### Using the pressure to bring the elastic constant C11 of MgO (rock salt) to a chosen value

We wanted to find the pressure at which MgO (rock salt) had an elastic constant C11 of 374 GPa, give or take 4 GPa. For that we ran PBEsol in Quantum ESPRESSO. Only the settings 0, 3, 6 and 9 GPa are admissible for the calculations.

At 0 GPa, the starting point, the calculation gave 292 GPa. That first run, at the outermost setting, gave a value that was too low. Nothing lay past it, so we went the other way to 3 GPa, and the result was 319 GPa. Going by a straight line through the two latest results, the target sat at roughly 9.1 GPa. The closest setting on offer was 9 GPa, which came out at 372 GPa. This result was close enough to the target of 374 GPa, and the search ended after three runs.